Screening of crystals of four elements for a chosen formation energy

Using GPAW 26.7.0 with r2SCAN, the formation energy was computed candidate by candidate to find which of 9 crystals of four elements comes to −2.07 eV/atom within 0.09 eV/atom. Listed below is the mean nearest-neighbour distance for each candidate, as known from earlier calculations.

```
candidate	mean nearest-neighbour distance (Å)
NaLaHf2O6 (P4/mmm)	2.203
Al4Sb2AsP (Pm)	2.477
SiGe2SnO8 (C2/c)	1.843
NbMoCN (P3m1)	2.171
Zr2HfTiSi4 (Pmm2)	2.667
BaSr2Sn3O9 (P4/mmm)	2.201
Hf2Ti3C2N3 (Imm2)	2.170
HfNbW2Si4 (Pmm2)	2.576
Hf2GeSnO8 (P2)	1.953
```

Earlier results for crystals of four elements show that those with a larger mean nearest-neighbour distance mostly have a higher formation energy. This trend guided the choice of candidates.

The search opens with HfNbW2Si4, whose formation energy comes out at −0.17 eV/atom. The value lies above the target. The search therefore moves to NbMoCN, whose mean nearest-neighbour distance of 2.171 Å is smaller, and obtains −0.62 eV/atom. As the value is above the target, SiGe2SnO8 is chosen next for its smaller mean nearest-neighbour distance of 1.843 Å, and it gives −2.02 eV/atom. This crystal is therefore the one sought, and the search ends here.